**Finding the strain along [0001] under uniaxial stress that gives a target minimum direct gap for Sc3BiO6 (R3)**

For Sc3BiO6 (R3), I searched for the strain along [0001] under uniaxial stress that gives a minimum direct gap of 3.16 eV within 0.01 eV, using revPBE in GPAW. Structures were not relaxed at this level but taken from a PBEsol relaxation. The setting can only take the values 0, +0.5, +1 and +1.5 %.

First run, at 0 %: 3.10 eV. Result of the first run is too low, and it was taken at the outermost setting. The search therefore continues on the only side left, with +0.5 %, giving 3.13 eV. A straight-line estimate through the last two runs gives about +1.00 %. Running the nearest setting, +1 %, yields 3.16 eV. That is within the tolerance of the target, so the search stops here after three runs.